Locating the biaxial strain in the (001) plane at which MgZnO2 (Cm) attains a given mean nearest-neighbour distance

The aim was to find the biaxial strain in the (001) plane for which MgZnO2 (Cm) has a mean nearest-neighbour distance of 1.9393 Å, to a tolerance of 0.0010 Å. Calculations were carried out with PET-MAD-S 1.6+D3(BJ) in UPET. Runs are available at -3, -2, -1 and 0 % and at no other settings.

We began at 0 %, which yielded 1.9599 Å. It is known that stretching a crystal usually moves its atoms apart. With the current value too high, the search moved to -2 %, where the result was 1.9456 Å. A linear estimate based on the last two runs places the target near -2.9 %. We therefore calculated at -3 %, the closest available setting, and obtained 1.9386 Å. The result is within the tolerance, and no further runs were needed. In total the search took three runs.